Using PET-OMAD-S in UPET, we determine the share of Ni replaced by Ir at which NiSi2 (fluorite) attains a density of 8.975 g/cm³, to within 0.200 g/cm³. We compute this quantity only at 0, 25, 50, 75 and 100 %.

Starting at 25 %, we obtain a value of 6.047 g/cm³.

A second run at 0 % gives 4.860 g/cm³. It is needed because the first value is too low and one run does not show which way to move.

A linear estimate from the last two runs puts the target near 87 %, so we run at 75 %, the closest available setting, and obtain 8.132 g/cm³.

From a linear estimate, the target lies at about 94 %. The nearest setting we can use is 100 %, and it yields 9.040 g/cm³.

The result meets the tolerance, and no further runs are needed.